Calculations with PBE in the unnamed code were used to find the isotropic strain that brings the volume per atom of MgS (rock salt) to 16.5 Å³ within 0.1 Å³. Within this data set, the setting takes the values -4.4, -2.62, 0 and +0.81 % only.

A first run was made at +0.81 %. It gives 18.3 Å³. The value obtained so far is too high, and a stretched lattice has more volume per atom. The search therefore moved to 0 %, where the result is 17.9 Å³. From a straight line through the previous two runs, the target is expected at about -2.83 %. The next run was therefore made at -2.62 % and gives 16.5 Å³. This is within the tolerance, and the search ends after three runs.

Table of all runs, in order of execution:

\begin{tabular}{lr}
\hline
strain (\%) & volume per atom (Å³) \\
\hline
0.81 & 18.3 \\
0 & 17.9 \\
-2.62 & 16.5 \\
\hline
\end{tabular}